This section determines, by GFN1-xTB calculations in tblite, the pressure for which the volume per atom of CuAgCl2 (R3m) is 20.63 Å³, within 0.20 Å³. Results may be obtained at 0, 1.5, 3 and 6 GPa, but not at intermediate or other settings.

The search begins at 0 GPa, where the result is 23.71 Å³. At this stage the result was too high. It is known that pressure lowers the volume per atom. Accordingly, the search moved to 1.5 GPa, where the calculated value was 23.01 Å³. A straight line through the last two runs reaches the target at about 6.6 GPa. The nearest available setting, 6 GPa, gives 20.71 Å³. This satisfies the tolerance. In total the search comprised three runs.